**Search among crystals that contain nitrogen for a target effective electron mass**

Of 11 crystals that contain nitrogen, one was sought with an effective electron mass of 0.745 mₑ, within 0.020 mₑ. The effective electron mass was calculated candidate by candidate, using mBJ in VASP. The calculations started from structures already relaxed with PBE. For each candidate the band gap had been calculated before. The table gives these values.

| candidate | structure | band gap (eV) |
|---|---|---|
| Al2GaIn2N5 | Cm | 2.0 |
| YSc2InN4 | P4mm | 1.4 |
| Mg4Zr2SiSnN8 | P1 | 3.5 |
| Sc2GaIn2N5 | R3m | 2.6 |
| ZrSiN2O | Cc | 4.2 |
| AlGa4InN6 | P3m1 | 2.0 |
| AlBAsN | P3m1 | 1.1 |
| HfSi4GeN8 | Pm | 3.8 |
| Sc4InN5 | I4/mmm | 1.2 |
| ZrGe2N4 | R3m | 1.8 |
| Mg3N2O8 | P2_1/c | 7.7 |

Among crystals that contain nitrogen, a larger band gap had mostly gone with a larger effective electron mass in earlier results. The search was steered by this.

First candidate: AlGa4InN6. Its effective electron mass came out as 0.256 mₑ.

Too low, so a crystal with a larger band gap was taken next: HfSi4GeN8 (band gap 3.8 eV). It gave 0.738 mₑ.

That matched the target of 0.745 mₑ within the tolerance, and the search among crystals stopped here.